Which of the 13 crystals that contain lead has an elastic constant C33 of 196 GPa, give or take 6 GPa? I checked one candidate at a time with MACE-MPA-0 calculations in MACE. Earlier calculations already give the mean nearest-neighbour distance of every candidate, listed below.

```
candidate   structure  mean nearest-neighbour distance (Å)
Li6FePb2        P-62m                               2.8371
HgPbTe2          R-3m                               3.1425
RuPbSO2        P4/mmm                               2.2660
Ca2SnPbO6      P4/mmm                               2.2261
Mg4PbBi2P2     P4/mmm                               2.7215
Pb6Te5Se        P-3m1                               3.2445
ZnPbTe2          R-3m                               3.0070
Si6SnPb         P-42m                               2.4634
SrPbO2         P4/mmm                               2.5962
Ca2MgGe2Pb      P-4m2                               2.9650
Ba2GePbO6      P4/mmm                               2.1827
TiPbSeO2       P4/mmm                               2.2884
SiSn3Pb2         P3m1                               2.7529
```

Among crystals that contain lead, a larger mean nearest-neighbour distance has mostly gone with a lower elastic constant C33 in earlier results. That steered which candidate I picked next.

HgPbTe2 came first and gave 56 GPa. With the result too low, Si6SnPb came next because of its smaller mean nearest-neighbour distance (2.4634 Å). It gave 94 GPa. Since the result was too low, I moved to a crystal with a smaller mean nearest-neighbour distance, Ba2GePbO6 (2.1827 Å), and got 197 GPa. This one fits, and the search ended after three runs.